# Setting the lattice parameter a of Si (diamond) by variation of pressure

The question addressed was at what pressure the lattice parameter a of Si (diamond) would be 5.47 Å, with a tolerance of 0.01 Å. It was answered by a series of SevenNet-l3i5 calculations in SevenNet. No settings other than 0, 1.5, 3, 4.5 and 6 GPa could be used for the runs.

A first calculation was carried out at 1.5 GPa and gave 5.44 Å. The current value was too low, and because pressure usually shortens the lattice parameters, the search turned to the side this implied. At 0 GPa the result was 5.47 Å. As this was within the tolerance, the search stopped at that point.